### Finding the pressure that gives In8Te6SeS (Cmm2) a wanted lattice parameter b

The question here is which pressure gives In8Te6SeS (Cmm2) a lattice parameter b of 11.27 Å, within 0.04 Å. We calculate the lattice parameter b with r2SCAN+rVV10, using VASP. We can only run the calculations at 0, 1.5, 3 and 4.5 GPa.

We begin with a run at 0 GPa, which gives 11.87 Å. The current value is too high, and pressure usually shortens the lattice parameters. The next setting is therefore 1.5 GPa. It returns 11.62 Å. The last two runs suggest, by a straight line, that the target lies at about 3.6 GPa. We therefore run at 3 GPa, the closest available choice, and get 11.39 Å. The last step goes in the right direction but not far enough, so we move on to 4.5 GPa. This gives 11.19 Å. The search ends here without a setting that works. Between 3 GPa and 4.5 GPa the result crosses 11.27 Å, but both values fall outside the tolerance. Of the two, 4.5 GPa comes closest with 11.19 Å. A straight line between them hits the target at roughly 3.9 GPa.